At which strain along [1-100] under uniaxial stress does the volume per atom of B (R-3m) reach 7.17 Å³, within 0.01 Å³? Calculations with PBEsol in GPAW answer this. We are restricted to the settings -0.75, 0, +0.75 and +1.5 %, since these are the only ones for which calculations can be run.

The first run, at 0 %, gives 7.14 Å³. The value so far is too low. Since stretching a crystal usually gives it more volume, the next setting lies on the side that corrects this, and it is +0.75 %. It gives 7.17 Å³. That is within the tolerance, and the search stops here.